Using PBEsol in SIESTA, I searched for the strain along [0001] under uniaxial stress at which GaInSbN (R3m) has a volume per atom of 21.81 Å³, within 0.01 Å³. I can only run the calculation at the following settings: -2.4, -1.6, -0.8 and 0 %.

At -2.4 %, the first run gives 21.58 Å³. So far the value is too low. Since stretching a crystal usually gives it more volume, I moved to -0.8 %, which gives 21.73 Å³. A straight line through the two latest runs points to about +0.05 %. The nearest available setting is 0 %, where I obtained 21.81 Å³. The result meets the target of 21.81 Å³ within the tolerance, so the search ends after three runs.